The ionisation energy of films with (11-20) faces: finding a match to a target

Among 13 films with (11-20) faces, one with an ionisation energy of 5.829 eV, within 0.090 eV, is sought. Candidates are calculated one at a time with r2SCAN in VASP 6.6.1. The crystal structures come from an earlier relaxation with PBEsol.

The table lists the band gap of each candidate from earlier calculations.

```
candidate	crystal structure	film	band gap (eV)
SnGeSiC(11-20)	P3m1	7.4 Å	0.47
GaInSbN(11-20)	P3m1	3.9 Å	1.74
LiAgCl2(11-20)	R3m	8.0 Å	3.32
B3PN2(11-20)	P3m1	6.9 Å	0.54
SiSnC2(11-20)	R3m	10.0 Å	0.60
Si3SnC4(11-20)	P3m1	8.0 Å	0.72
LiInTe2(11-20)	P3m1	11.3 Å	1.33
NbSiC2(11-20)	P6_3mc	6.4 Å	0.67
Al2AsP(11-20)	R3m	11.8 Å	1.40
Pb2TeS(11-20)	R-3m	8.7 Å	1.37
MgZnPI(11-20)	P3m1	8.5 Å	2.06
CdS(11-20)	wurtzite	8.2 Å	2.34
Li4NCl(11-20)	R-3m	7.2 Å	1.80
```

The choice is guided by earlier results for films with (11-20) faces: where the band gap is larger, the ionisation energy is mostly higher as well.

First comes LiAgCl2(11-20), which gives 6.780 eV. This is more than the target, which points toward a smaller band gap. CdS(11-20), with 2.34 eV, gives 6.383 eV. A straight line through the last two results puts the target at a band gap of about 0.97 eV. Of the crystals left, Si3SnC4(11-20) comes nearest (0.72 eV), and it gives 5.184 eV. The last two results, joined by a straight line, suggest a band gap of about 1.59 eV. Among the rest, GaInSbN(11-20) (1.74 eV) is nearest. It gives 5.130 eV. Against the rule of thumb, GaInSbN(11-20) moved the result away from the target. The band gap alone does not decide, and the search continues. With the result below the target, MgZnPI(11-20) follows, having a band gap of 2.06 eV, which is larger. Its result is 5.785 eV. Being close enough to 5.829 eV, this crystal ends the search.